The task is to find, among 11 crystals of space group P2/m, a crystal with a mean nearest-neighbour distance of 2.339 Å, within 0.010 Å. Each candidate is calculated in turn with PBE in GPAW 26.7.0.

Below, each candidate is listed with its mean atomic mass, which we already know.

```
candidate   mean atomic mass (u)
Si5Sn                         43
BaZrAl4Si4                    45
Si5Ge                         36
ZrCrAgSe4                     81
Ta2VMn                       117
Al3In3Ni4                     66
Na5AgF6                       28
BaZrAl4Ge4                    63
Si5Pb                         58
RuOsAs4                       98
Hf3TiO8                       59
```

For crystals of space group P2/m, earlier results suggest a simple guide: a higher mean atomic mass usually comes with a larger mean nearest-neighbour distance. Our first calculation is for Si5Pb, and it gives a mean nearest-neighbour distance of 2.421 Å. Since the result is above the target, we pick a crystal with a lower mean atomic mass, namely BaZrAl4Si4 (45 u). It gives 2.589 Å. With BaZrAl4Si4, the result went the wrong way, so the mean atomic mass clearly is not the whole story. We keep searching. Since the result is above the target, we pick a crystal with a lower mean atomic mass, namely Na5AgF6 (28 u). It gives 2.345 Å. That meets the target of 2.339 Å, and this crystal is the one we were after.